Goal: find which of 12 films that contain germanium has an ionisation energy of 8.1 eV, within 0.1 eV. We calculate the ionisation energy one candidate at a time with LAK in VASP. The structures come from an earlier relaxation with PBE, a different method from the one used here.

The band gaps of the candidates come from earlier calculations and are listed below.

```json
[
  {"candidate": "SiGeO4(010)", "crystal structure": "Cmmm", "film": "15.5 Å", "band gap (eV)": 2.76},
  {"candidate": "MgGeN2(100)", "crystal structure": "Pna2_1", "film": "13.9 Å", "band gap (eV)": 1.75},
  {"candidate": "GeO2(100)", "crystal structure": "rutile", "film": "9.0 Å", "band gap (eV)": 2.78},
  {"candidate": "Ge2Sn2Te3Se(010)", "crystal structure": "Cm", "film": "10.8 Å", "band gap (eV)": 0.76},
  {"candidate": "Si2GeN4(010)", "crystal structure": "P2_1/m", "film": "7.5 Å", "band gap (eV)": 1.33},
  {"candidate": "SiGe2Sn(11-20)", "crystal structure": "R3m", "film": "6.3 Å, H-capped", "band gap (eV)": 1.71},
  {"candidate": "Ge5Sn(110)", "crystal structure": "C2/m", "film": "7.9 Å, H-capped", "band gap (eV)": 1.81},
  {"candidate": "Ge3TeSeS(010)", "crystal structure": "Cm", "film": "8.0 Å", "band gap (eV)": 1.18},
  {"candidate": "SiGe(110)", "crystal structure": "zinc blende", "film": "9.9 Å, H-capped", "band gap (eV)": 1.69},
  {"candidate": "GeSe2(110)", "crystal structure": "I-42d", "film": "15.0 Å", "band gap (eV)": 1.87},
  {"candidate": "Mg2TiGeO6(0001)", "crystal structure": "–", "film": "9 Å, Ge at the surface", "band gap (eV)": 3.95},
  {"candidate": "CaGaGeH(11-20)", "crystal structure": "P3m1", "film": "6.2 Å", "band gap (eV)": 0.57}
]
```

The choice follows a trend from earlier results: in films that contain germanium, the band gap and ionisation energy mostly rise together, so a larger band gap points to a higher ionisation energy. Starting candidate GeSe2(110). Result: 6.5 eV. Since the value is too low, we try GeO2(100), which has a larger band gap (2.78 eV). Result: 9.0 eV. From the last two results, a straight line places the target at a band gap of about 2.45 eV. SiGeO4(010), with 2.76 eV, lies closest and yields 8.1 eV. That matches 8.1 eV, and the search ends with this crystal after three runs.